### The share of Te replaced by S required for a prescribed mean nearest-neighbour distance in MgTe (wurtzite)

At which share of Te replaced by S does MgTe (wurtzite) attain a mean nearest-neighbour distance of 2.4756 Å within 0.0090 Å? I address this question with HSE06 in VASP 6.6.1. For this question I was limited to 0, 25, 50, 75 and 100 %.

My first run, at 25 %, gives 2.6269 Å. The value lies above the target. With only one point I cannot tell the direction, so I try 75 % next and obtain 2.4921 Å.

The last step went in the right direction but not far enough, so I continue to 100 %. This gives 2.4484 Å. Neither 75 % nor 100 % reaches 2.4756 Å within the tolerance, although these neighbouring settings enclose it. I therefore report 75 %, whose result of 2.4921 Å is the closest. From a linear interpolation between the two results, the target would be met at about 84 %.